### Crystals of space group Amm2 screened for a target Fermi velocity

The question is this. Which of 8 crystals of space group Amm2 has a Fermi velocity of 2.85 ×10⁵ m/s, within 0.04 ×10⁵ m/s? The Fermi velocity is calculated for one candidate at a time, with PBE in CP2K. A prior relaxation with PBEsol provided the crystal structures. Each candidate is listed with its mean atomic mass, which is known beforehand.

| candidate | mean atomic mass (u) |
|---|---|
| CoNiB2 | 34.81 |
| Zr2GaBi | 115.29 |
| NbMnB2 | 42.37 |
| VMnB2 | 31.88 |
| ScTaPt2 | 154.02 |
| MnWSi2 | 73.74 |
| InAgSn | 113.80 |
| TaMnB2 | 64.38 |

For crystals of space group Amm2, earlier results indicate that the mean atomic mass and the Fermi velocity tend to rise together. This informs which candidate to try.

The first candidate is NbMnB2. Its Fermi velocity comes out as 3.09 ×10⁵ m/s.

This is too high. The next candidate should have a lower mean atomic mass. We take CoNiB2, with a mean atomic mass of 34.81 u. It gives 3.30 ×10⁵ m/s.

The result for CoNiB2 moved away from the target, against the rule of thumb. The mean atomic mass is not all that counts. The search continues. A candidate with a lower mean atomic mass should bring the value down. The next one is VMnB2, whose mean atomic mass is 31.88 u, and it gives 2.85 ×10⁵ m/s.

This is the crystal we were looking for.